## NaLiAu2Ge2 (Imm2): finding the biaxial strain in the (100) plane that gives the wanted volume per atom

Our target is a volume per atom of 19.636 Å³ for NaLiAu2Ge2 (Imm2), within 0.020 Å³. We vary the biaxial strain in the (100) plane and calculate each setting with PET-OMat-S in UPET 0.3.1. We restrict the search to 0, +0.8, +1.6 and +2.4 %, since the setup allows runs at these settings only.

The first result is 19.814 Å³, at +0.8 %.

The current value is too high, and stretching a crystal usually gives it more volume. The next run therefore uses 0 % and returns 19.635 Å³.

This lies within the tolerance, and the search closes after two runs.